Which of the crystals that contain cadmium has the wanted volume per atom

There are 13 crystals that contain cadmium to choose from, and the goal is a volume per atom of 10.501 Å³ within 0.900 Å³. Candidates are calculated in turn with r2SCAN in VASP. The following list gives the mean atomic mass of each candidate, known in advance.

| candidate | mean atomic mass (u) |
|---|---|
| CdTe (rock salt) | 120 |
| Mg2BeCd2HgSe6 (Pm) | 80 |
| Cd2Hg6Te6SeS (Pm) | 144 |
| Sc2CdTe4 (I-4) | 102 |
| CdAg2SnSe4 (Ama2) | 95 |
| VCdO3 (I4/mcm) | 42 |
| Cd3SiGe2N6 (C2/m) | 50 |
| MgCd3Se2S2 (R3m) | 73 |
| CdCu2SiTe4 (Ama2) | 97 |
| MgCd3Cu2O6 (P3m1) | 49 |
| Cd3SnTe2Se2 (Pmmm) | 109 |
| CdSnSe2 (R3m) | 97 |
| Li2Cd5 (P4/mbm) | 82 |

The choice follows a trend seen in earlier results for crystals that contain cadmium: those with a higher mean atomic mass mostly have a larger volume per atom as well. The first candidate is CdSnSe2, with a volume per atom of 29.514 Å³. That is too high, so the next pick has a lower mean atomic mass: VCdO3, with 42 u. It gives 10.649 Å³. With this result inside the tolerance, the search is complete after two runs.